Setting the lattice parameter c of CaCdAsCl (P-6m2) by variation of share of As replaced by P

Calculations (PET-OMat-S+D3(BJ), UPET) are used to find at which share of As replaced by P the lattice parameter c of CaCdAsCl (P-6m2) equals 6.0115 Å, to within 0.0070 Å. Calculations can be carried out at 0, 25, 50, 75 and 100 % and at no other settings.

The first run is made at 75 %. Result: 5.9143 Å. Result too low. A second setting, 25 %, is tested to fix the direction. It gives 5.9830 Å.

By a straight line through the two latest results, the target lies at about 4 %. The run at 0 %, nearest to it, gives 6.0158 Å. This is within the tolerance, and the search ends.